Problem: for In2SeS (P-6m2), which biaxial strain in the (0001) plane brings the in-plane stress to 1.2 GPa within 0.1 GPa? Each trial is a PBE+D3(BJ) calculation in CP2K 2026.2. Runs are possible only at -1.5, -0.75, +0.75 and +1.5 %.

Start at +0.75 %: the result is 0.6 GPa.

The value is too low. We know that more stretching needs more tensile stress, so +1.5 % is the setting to try, and it yields 1.2 GPa.

This lies within the tolerance, so the search ends after two runs.